Matching a wanted maximum zone-centre phonon frequency without LO shift within a set of crystals that contain germanium

We search among 12 crystals that contain germanium for one with a maximum zone-centre phonon frequency without LO shift of 181.5 cm⁻¹. A difference of 20.0 cm⁻¹ is allowed. Each candidate is calculated in turn with MACE-MPA-0 in MACE. Each candidate's mean atomic mass is known in advance. It is listed below.

| candidate | structure | mean atomic mass (u) |
|---|---|---|
| GeSn4C3 | P-43m | 73 |
| HfNbGeO6 | Imm2 | 49 |
| Mg2GeO4 | P-3m1 | 26 |
| Ti3Ni3Si2Ge | P-62m | 50 |
| Ti8Si5Ge3 | Cm | 46 |
| Ru2GeO | P-6m2 | 73 |
| Zr2Ni2SiGe | Pmn2_1 | 67 |
| Cu2GeO4 | I-42m | 38 |
| PdWGe | P-62m | 121 |
| Cu2GeTe3 | Cm | 97 |
| Ge3SnPb2 | I-4m2 | 125 |
| Pt2Ir2Si3Ge | Pm | 116 |

Earlier results for crystals that contain germanium show a pattern. Those with a higher mean atomic mass mostly have a lower maximum zone-centre phonon frequency without LO shift. We use this to choose the next candidate. Our first choice is HfNbGeO6. The calculated maximum zone-centre phonon frequency without LO shift is 625.9 cm⁻¹. The result is too high. A crystal with a higher mean atomic mass should help. We choose PdWGe, at 121 u, and get 261.6 cm⁻¹. The value is above the target. Next comes Ge3SnPb2, whose mean atomic mass is higher at 125 u. The result is 170.4 cm⁻¹. With this crystal the search is complete.